BaO2 (I4/mmm): reaching a target electron affinity by varying the thickness of a film with (001) faces

The task is to find the thickness of a film with (001) faces at which BaO2 (I4/mmm) has an electron affinity of 1.81 eV. A deviation of 0.02 eV is allowed. Each run uses PBE in Quantum ESPRESSO. The runs are limited to 3.5, 6.9, 10.4 and 13.8 Å.

The first run is at 3.5 Å. It gives 1.48 eV. The first run used the setting at one end of the range, and its result was too low. Only settings on one side of it are left. The next run uses 6.9 Å. It gives 1.80 eV. The value lies within the tolerance. We stop after two runs.